The question was which of 12 crystals of three elements had a band gap of 1.662 eV, within 0.200 eV. We calculated the band gap one candidate at a time, with r2SCAN in GPAW 26.7.0. We did not relax the structures in these runs. That had been done beforehand with PBE.

The mean atomic mass of every candidate was already known and was listed as follows.

```
candidate  structure  mean atomic mass (u)
LiAlO2      P4_12_12                 16.48
MgZnS2          R-3m                 38.45
MgZnO2         P-4m2                 30.42
TiNb2C3        P-3m1                 44.95
GaAlP2         F-43m                 39.66
Na2WO4        spinel                 41.97
LuInAu2      Heusler                170.93
Cu5AgI6           Pm                 98.92
Hf3NbN4         C2/m                 85.55
ZrGeTe        P4/nmm                 97.15
Si3SnO8         C2/m                 27.58
HfTaC2          C2/m                 95.87
```

The choice was guided by earlier results for crystals of three elements, where those with a higher mean atomic mass mostly had a smaller band gap. The search began with MgZnO2, at 2.417 eV. The value was too high. Next came TiNb2C3, a crystal with a higher mean atomic mass (44.95 u), and it gave 0.000 eV. Joining the last two results with a straight line, we put the target at a mean atomic mass of roughly 34.96 u. We took MgZnS2, the closest one left at 38.45 u, and got 1.732 eV. So this was the crystal we had been looking for.